We want the biaxial strain in the (0001) plane at which In3AsP2 (P3m1) has a mean nearest-neighbour distance of 2.5314 Å. A tolerance of 0.0020 Å is allowed. The runs use LDA in Quantum ESPRESSO. Only -2, -1, 0, +1 and +2 % can be used as settings.

The search begins at 0 %, where the value is 2.5416 Å. The current result is too high. We know that stretching a crystal usually moves its atoms apart. So we move to −2 %. The result there is 2.5182 Å.

A straight line through the last two runs reaches the target at about −0.9 %. The nearest available setting is −1 %. It gives 2.5309 Å. Close enough. The search stops after three runs.

All runs so far are collected in the table below, in order.

| strain (%) | mean nearest-neighbour distance (Å) |
|---|---|
| 0 | 2.5416 |
| −2 | 2.5182 |
| −1 | 2.5309 |